### Selecting from crystals of two elements by maximum zone-centre phonon frequency without LO shift

Among 12 crystals of two elements, one with a maximum zone-centre phonon frequency without LO shift of 547 cm⁻¹ is sought. The tolerance is 20 cm⁻¹. Candidates are calculated one after another with RPBE in SIESTA. The volume per atom of each candidate is known from earlier calculations. The table lists these values.

| candidate | structure | volume per atom (Å³) |
|---|---|---|
| GaBi | zinc blende | 35.5 |
| ScN | P6_3/mmc | 13.8 |
| CdTe | zinc blende | 38.5 |
| SnO2 | P4_2/nmc | 12.4 |
| CaHg5 | P6/mmm | 25.2 |
| TaRu | P4/mmm | 16.3 |
| AlSb | zinc blende | 30.9 |
| Si3Sn | P-3m1 | 24.6 |
| TiO2 | I4_1/amd | 12.0 |
| ZnO | P4_2/mnm | 13.4 |
| TaC | rock salt | 11.3 |
| NbAl2 | P6/mmm | 16.7 |

The choice of candidates is guided by earlier results. For crystals of two elements, those with a larger volume per atom mostly have a lower maximum zone-centre phonon frequency without LO shift.

A first calculation for ScN yields a maximum zone-centre phonon frequency without LO shift of 487 cm⁻¹.

This is below the target. The next crystal is TaC, whose volume per atom of 11.3 Å³ is smaller. It gives 530 cm⁻¹.

This value is close enough to the target. No further crystal is checked.